Goal: among 11 point defects in crystals that contain gold, find one with a change in volume per atom of -0.84 % within 0.10 %. The change in volume per atom is computed with EAM in LAMMPS 22 Jul 2025 for one candidate after another. The candidates and their distances to the site's neighbours, taken from earlier calculations, are listed below.

```
candidate  crystal structure                      defect  mean distance to neighbours (Å)
AgAu                    R-3m  Cu-doped, cell of 32 atoms                             2.83
Au                       hcp  Ni-doped, cell of 36 atoms                             2.84
Au4Pt                   R-3m  Pb-doped, cell of 35 atoms                             3.01
MgAuPd6               P4/mmm  Ag-doped, cell of 32 atoms                             2.79
Cu3Ag3Au2               P4mm  Pt-doped, cell of 32 atoms                             2.73
AgAu2Pd                 P2/m                      25% Mg                             2.87
Ni7Au                  Fm-3m  Co-doped, cell of 32 atoms                             2.49
Ag5Au                  P-3m1  Pd-doped, cell of 24 atoms                             2.87
AgAuPd2                 P2/m  Pt-doped, cell of 32 atoms                             2.80
AgAu3             Cu3Au type  Pb-doped, cell of 32 atoms                             3.00
TiAu4                   I4/m  Cu-doped, cell of 30 atoms                             2.87
```

Earlier results for point defects in crystals that contain gold show that those with a larger distance to the site's neighbours mostly have a larger change in volume per atom. I used this to guide the choice. For Pb-doped Au4Pt, the first candidate, I get 2.77 %. Since the result is above the target, I picked a crystal with a smaller distance to the site's neighbours: Pt-doped Cu3Ag3Au2, at 2.73 Å. It gives -0.74 %. This is the crystal I was looking for, so the search ends here.